Target: a mean nearest-neighbour distance of 2.494 Å for LiZnP (half-Heusler), within 0.005 Å. Setting to vary: share of P replaced by As. Each value is calculated with PBE in GPAW. Runs are possible only at 0, 25, 50, 75 and 100 %.

First run: 75 %. Result: 2.538 Å. The value is too high. We do not yet know the direction, so we try 50 %. This gives 2.523 Å. From the last two runs, a linear estimate gives about 2 %. The closest setting we can use is 0 %. This gives 2.492 Å. The tolerance is met, and no further run is needed.